A search among point defects in crystals that contain nitrogen for a crystal with a given substitution energy

Aim of this experiment: find, among 11 point defects in crystals that contain nitrogen, one with a substitution energy of 6.93 eV (tolerance 0.40 eV). Method: MACE-MPA-0 in MACE, one candidate after the other. For each candidate, the change in volume per atom is known from previous calculations, as listed here.

| candidate | crystal structure | defect | change in volume (%) |
|---|---|---|---|
| ZrHf2CN2 | I4/mmm | Ti-doped, cell of 30 atoms | -1.394 |
| Hf3TiN4 | Pm-3m | C-doped, cell of 32 atoms | 0.311 |
| GaAlN2 | P3m1 | Ge-doped, cell of 32 atoms | 0.379 |
| Sc3Ga2InN6 | Cm | Pb-doped, cell of 48 atoms | 1.271 |
| GaInN2 | R3m | O-doped, cell of 28 atoms | 0.233 |
| Si3N4 | I-43d | Ge-doped, cell of 28 atoms | 1.513 |
| Hf3N4 | I-43d | Pt-doped, cell of 28 atoms | 4.636 |
| YSc2N3 | Immm | Ba-doped, cell of 30 atoms | 3.962 |
| Y2ScAlN4 | R-3m | O-doped, cell of 32 atoms | -0.125 |
| TiN | rock salt | In-doped, cell of 32 atoms | 2.662 |
| Al2Ga2AsN3 | P3m1 | Cd-doped, cell of 32 atoms | 1.870 |

Previous results for point defects in crystals that contain nitrogen suggest a rule we can use here: a larger change in volume per atom mostly comes with a higher substitution energy. We pick candidates accordingly.

The first candidate is Pb-doped Sc3Ga2InN6. Its substitution energy comes out as 2.27 eV. Too low. The next candidate should have a larger change in volume per atom, so we take Ba-doped YSc2N3, whose change in volume per atom is 3.962 %. Result: 5.99 eV. The value falls short of the target. A candidate with a larger change in volume per atom is Pt-doped Hf3N4 (4.636 %), and its result is 7.18 eV. The search is complete: this is the crystal we were after, found after three runs.